Which of 11 crystals of three elements comes to a maximum zone-centre phonon frequency without LO shift of 298.4 cm⁻¹, within 30.0 cm⁻¹, is found by calculating the candidates one after another with PBE in the unnamed plane-wave code. For each of the candidates, the bulk modulus is known from previous calculations:

```json
[
  {"candidate": "CuAuSn2", "structure": "P-6m2", "bulk modulus (GPa)": 75.3},
  {"candidate": "V2SiC", "structure": "P4/mmm", "bulk modulus (GPa)": 188.0},
  {"candidate": "TiSiO4", "structure": "F-43m", "bulk modulus (GPa)": 111.7},
  {"candidate": "TiAlAg", "structure": "P3m1", "bulk modulus (GPa)": 99.8},
  {"candidate": "BaSnO3", "structure": "cubic perovskite", "bulk modulus (GPa)": 134.0},
  {"candidate": "Ta2NbC3", "structure": "P-3m1", "bulk modulus (GPa)": 316.0},
  {"candidate": "LaB5C", "structure": "P4mm", "bulk modulus (GPa)": 189.1},
  {"candidate": "Al3BN4", "structure": "P-43m", "bulk modulus (GPa)": 221.1},
  {"candidate": "Sn2SeS", "structure": "R-3m", "bulk modulus (GPa)": 51.0},
  {"candidate": "ZrTiSi2", "structure": "Pmmm", "bulk modulus (GPa)": 121.2},
  {"candidate": "NbAlCo2", "structure": "P4/mmm", "bulk modulus (GPa)": 193.0}
]
```

For crystals of three elements, earlier results suggest a useful rule: where the bulk modulus is higher, the maximum zone-centre phonon frequency without LO shift is mostly higher too. This helps decide which candidate to try.

The first candidate is LaB5C, whose maximum zone-centre phonon frequency without LO shift comes out at 1278.9 cm⁻¹. To bring the value down toward the target, we take Sn2SeS, with a lower bulk modulus of 51.0 GPa. Its result is 174.8 cm⁻¹. Following a straight line through the latest pair of results gives a bulk modulus of about 66.5 GPa. At 75.3 GPa, CuAuSn2 is the closest candidate left, and it gives 213.2 cm⁻¹. A linear estimate from the two latest results suggests a bulk modulus of roughly 129.2 GPa. Among those not yet tried, BaSnO3 is nearest, with 134.0 GPa. Its result is 568.0 cm⁻¹. Joining the last two results with a straight line points to a bulk modulus near 89.4 GPa. The closest remaining candidate is TiAlAg, at 99.8 GPa, which yields 282.7 cm⁻¹. The value now falls within the accepted range around the target, so this is the crystal the search was after.